**Picking, from crystals of space group P-6m2, a crystal with a chosen density of states near the Fermi level**

We are given 11 crystals of space group P-6m2 and need one with a density of states near the Fermi level of 0.576 states/eV per atom, to within 0.010 states/eV per atom. Candidates are calculated one by one using PBE in SIESTA. Here are the candidates together with their mean nearest-neighbour distance, taken from earlier calculations.

| candidate | mean nearest-neighbour distance (Å) |
|---|---|
| TaMoN2 | 2.22 |
| Ti4TeS3 | 2.53 |
| NbMoN2 | 2.20 |
| Hf4CdSnC2 | 2.49 |
| BaHgBi | 3.26 |
| TaNb2CN2 | 2.23 |
| W2MoC3 | 2.21 |
| AlPb3 | 3.24 |
| Ni3Au3Sn2 | 2.76 |
| Ag2BiSb | 2.88 |
| Ni2CuSn | 2.44 |

Here we rely on earlier results for crystals of space group P-6m2, in which a larger mean nearest-neighbour distance mostly goes together with a higher density of states near the Fermi level. We begin with W2MoC3 and obtain 0.181 states/eV per atom. As the value falls short of the target, the next candidate should have a larger mean nearest-neighbour distance. This is BaHgBi, at 3.26 Å, which gives 0.809 states/eV per atom. The last two results, joined by a straight line, point to a mean nearest-neighbour distance of about 2.87 Å. Nearest among those left is Ag2BiSb (2.88 Å), which yields 0.433 states/eV per atom. Too low, then. Next is AlPb3, whose mean nearest-neighbour distance of 3.24 Å is larger, and it yields 0.571 states/eV per atom. That result matches the target of 0.576 states/eV per atom, and the search stops after four runs.